**Matching a target maximum atomic spin moment within a set of crystals of space group P4/mmm that contain oxygen**

The aim of this numerical experiment is to find, among 14 crystals of space group P4/mmm that contain oxygen, one whose maximum atomic spin moment is 3.533 μB within 0.100 μB. The maximum atomic spin moment is calculated with PBE in CP2K, one candidate at a time. All calculations start from crystal structures that had been relaxed beforehand with PBEsol.

The following table lists the density of states near the Fermi level of each candidate, as known from earlier calculations.

```
candidate  DOS within 0.2 eV of the Fermi level (states/eV per atom)
La2AlFeO6                                                        0.3
La2MnAlO6                                                        0.1
Ir2Pb2O5                                                         0.6
Ba2TaFeO6                                                        0.2
RuSnPb2O6                                                        0.3
La2HfNiO6                                                        0.2
Sr2ZrVO6                                                         0.3
HfVO4                                                            0.3
Sr2TaFeO6                                                        0.2
La2ZrNiO6                                                        0.2
La2GaRuO6                                                        0.3
Sr2MnFeO6                                                        0.1
La2NiSnO6                                                        0.1
Sr2NbRuO6                                                        0.5
```

Among crystals of space group P4/mmm that contain oxygen, a higher density of states near the Fermi level has in earlier results mostly gone together with a smaller maximum atomic spin moment. The search uses this to decide which candidate to try.

1. The first candidate is La2ZrNiO6, for which the maximum atomic spin moment comes out as 0.945 μB.
2. To raise the value toward the target, a crystal with a lower density of states near the Fermi level is chosen next: La2MnAlO6, at 0.1 states/eV per atom, which gives 3.588 μB.

With this value inside the tolerance, the crystal sought has been found, and the search ends after two runs.